Finding the pressure that gives LaIr3Si2 (P6/mmm) a target lattice parameter c

We determine the pressure at which the lattice parameter c of LaIr3Si2 (P6/mmm) reaches 3.6484 Å within 0.0020 Å, using r2SCAN calculations in VASP. We considered exclusively the values 0, 2.5, 5 and 7.5 GPa.

Initially, at 0 GPa, the value is 3.6694 Å.
Because pressure usually shortens the lattice parameters, a result that is too high points to 2.5 GPa as the next setting. This run gives 3.6584 Å.
Following a straight line through the latest pair of runs points to roughly 4.8 GPa. The calculation at 5 GPa returns 3.6479 Å.
Agreement with the target of 3.6484 Å is within the tolerance, which concludes the search after three runs.

The complete sequence of calculations is summarized in the following table, in order of execution.

```
pressure (GPa),c (Å)
0,3.6694
2.5,3.6584
5,3.6479
```